For Al3CoNi3Pt (Pm), the shear strain between [001] and [010] is sought that yields a mean nearest-neighbour distance of 2.4278 Å, with a tolerance of 0.0020 Å. Answers are obtained from PBEsol calculations carried out with VASP. The set of settings at which runs were possible comprises 0, +2.25, +4.5 and +6.75 % and no others.

An initial calculation at 0 % yields 2.4395 Å. A result that is too high at the outermost setting leaves only one direction open. The subsequent run therefore used +2.25 %, for which the value was 2.4279 Å. This falls within the tolerance, and the search is accordingly concluded.